The task is to find a pressure for InB2SbN2 (P3m1). At that pressure, the density should be 6.67 g/cm³, within 0.02 g/cm³. Calculations with r2SCAN+D3(BJ) in VASP answer this. The settings at which a calculation may be performed are restricted to 0, 1.5, 3 and 6 GPa.

Start at 0 GPa. The result is 6.59 g/cm³.

So far the result was too low. It is known that pressure raises the density. That pointed to 1.5 GPa as the next setting. The run gave 6.67 g/cm³.

The target is 6.67 g/cm³, and this is within the tolerance. We stop here.